Which of these 13 crystals of space group P-3m1 that contain oxygen has an elastic constant C12 of 65 GPa, within 4 GPa? The elastic constant C12 is calculated with MACE-MPA-0 in MACE, one candidate at a time. Here are the candidates together with their formation energy, as found in earlier calculations.

```
candidate    formation energy (eV/atom)
Sr3Ti2SnO9                      -2.9752
Hf2GeO6                         -2.8266
SrNbAl2O6                       -2.7597
Ca2Li2Mg2O5                     -2.6267
Y2GaInO6                        -2.4521
SrPbO2                          -1.9161
GaAg2BiO4                       -1.0054
YbLuAl2O6                       -3.1770
SrCaO2                          -2.8509
BaCu2GeO4                       -1.1295
LaYSc2O6                        -3.6500
MgCu2SiO4                       -1.5218
TiCdAg2O4                       -1.2983
```

As a guide, earlier results show that crystals of space group P-3m1 that contain oxygen with a higher formation energy mostly have a lower elastic constant C12. A first calculation for LaYSc2O6 yields an elastic constant C12 of 111 GPa. That is above the target. Next comes Hf2GeO6, with a higher formation energy of -2.8266 eV/atom, and it gives 158 GPa. The result for Hf2GeO6 moved away from the target, against the rule of thumb, so the formation energy is not all that counts. The search goes on. To bring the value down, a crystal with a higher formation energy is needed. BaCu2GeO4, with a formation energy of -1.1295 eV/atom, gives 36 GPa. A straight line through the last two results puts the target at a formation energy of about -1.5329 eV/atom. Of the candidates left, MgCu2SiO4 comes nearest, at -1.5218 eV/atom, and gives 83 GPa. Drawing a straight line through the two latest results, the target should lie near a formation energy of -1.3716 eV/atom. The closest remaining candidate is TiCdAg2O4 (-1.2983 eV/atom), which yields 64 GPa. The result falls within the tolerance, so this crystal is the answer and no more candidates need checking.